**Matching a wanted ionisation energy across films with (100) faces**

Which of 11 films with (100) faces has an ionisation energy of 10.3 eV, within 0.2 eV? The ionisation energy is calculated with PBE0@PBE in GPAW 26.7.0, one candidate at a time. The structures used here come from an earlier relaxation with r2SCAN. Table: band gap for each candidate, taken from earlier calculations.

```
candidate       crystal structure             film  band gap (eV)
K2HBrO(100)                P2_1/m            6.3 Å           5.54
BaZrO3(100)                I4/mcm            6.0 Å           5.56
GeO2(100)                  rutile            4.4 Å           5.20
ZnCdTe2(100)               Pmn2_1            4.5 Å           3.87
Sr2HfSnO6(100)               I4/m            8.5 Å           4.97
BaClF(100)                 P4/nmm            4.3 Å           7.51
KHF2(100)                  I4/mcm           11.2 Å           9.76
Si5Ge(100)                   Imm2  7.8 Å, H-capped           2.55
PbSbS2Br(100)                C2/m            6.8 Å           1.87
AlGaInN3(100)                P2_1            9.8 Å           3.18
Ag3PS4(100)                Pmn2_1           11.3 Å           3.64
```

Guide for the search: in earlier results for films with (100) faces, a larger band gap mostly came with a higher ionisation energy. The first candidate is AlGaInN3(100), with an ionisation energy of 6.6 eV. Below the target: the next choice is BaClF(100), with a larger band gap of 7.51 eV, giving 8.6 eV. This is too low, so the next candidate has a larger band gap: KHF2(100), at 9.76 eV. It gives 10.5 eV. Its value matches the target of 10.3 eV within the tolerance, so this is the crystal we were looking for.